For ScVB2 (Pmn2_1), I searched for the thickness of a film with (100) faces that gives a mean nearest-neighbour distance of 2.001 Å within 0.001 Å, using PBEsol in GPAW 26.7.0. The setting can only take the values 4.6, 6.1, 7.6 and 9.2 Å.

First run, at 9.2 Å: 2.006 Å. Too high at the extreme setting means the remaining settings are all on one side. The next run uses 6.1 Å and returns 1.995 Å. Between 6.1 Å and 9.2 Å the value crosses the target, so 7.6 Å comes next. It gives 2.001 Å. That is within the tolerance of the target, so the search stops here after three runs.

All runs described above, in the order they were made:

```
thickness (Å)  mean nearest-neighbour distance (Å)
9.2                                          2.006
6.1                                          1.995
7.6                                          2.001
```